**Setting the band gap of Ge2SiN4 (I-42d) by varying the biaxial strain in the (001) plane**

Our question concerns Ge2SiN4 (I-42d): which biaxial strain in the (001) plane yields a band gap of 4.104 eV within 0.020 eV? We proceed by running HSE06@PBE calculations in GPAW. Note for reference: the atomic positions and cells were relaxed with PBEsol before these calculations were run. Since calculations could be done at -3.6, -2.4, -1.2 and 0 % only, the question must be answered among these values.

The search opens with a run at 0 %, which gives 3.942 eV. -1.2 % comes next, because the first run sat at an extreme of the range and fell short. It gives 4.111 eV. That is close enough to 4.104 eV, and the search stops after two runs. If we interpolate between the runs, we find that precisely 4.104 eV corresponds to about -1.15 %.